# Selecting from crystals that contain silicon a crystal with a chosen transverse speed of sound

The task is to find which of 15 crystals that contain silicon has a transverse speed of sound of 3.21 km/s, within 0.08 km/s. The transverse speed of sound is calculated with GFN1-xTB in tblite 0.8.0, one candidate at a time. For each candidate, the mean nearest-neighbour distance is already known from previous calculations, and the table below gathers them.

```
candidate	mean nearest-neighbour distance (Å)
Si4Ge3Sn (P-43m)	2.481
Si5Sn (Cmc2_1)	2.419
Si3Ge5Sn2C10 (C2)	1.961
Si9Sn (R3m)	2.426
ZrSi5N8 (I-4)	1.779
Si4Ge5Sn (Cm)	2.461
SiSn4 (R-3m)	2.686
Si5SnC6 (R3)	1.931
Si2Ge2Sn (R3m)	2.494
ZrSi5N8 (Pm)	1.774
Si6GeSn (Cm)	2.441
TaSi5C6 (P31m)	1.947
NbSi3C4 (P-4m2)	1.941
SiGe (P3m1)	2.457
Si4Ge5Sn (Imm2)	2.463
```

Earlier results for crystals that contain silicon show that those with a larger mean nearest-neighbour distance mostly have a lower transverse speed of sound. This guides the choice of the next candidate.

1. We begin with Si3Ge5Sn2C10 and obtain 4.43 km/s.
2. Since the value is too high, the next candidate is Si5Sn, with a larger mean nearest-neighbour distance of 2.419 Å. Its result is 3.18 km/s.

This is the crystal we sought: Si5Sn, with 3.18 km/s, found after two runs.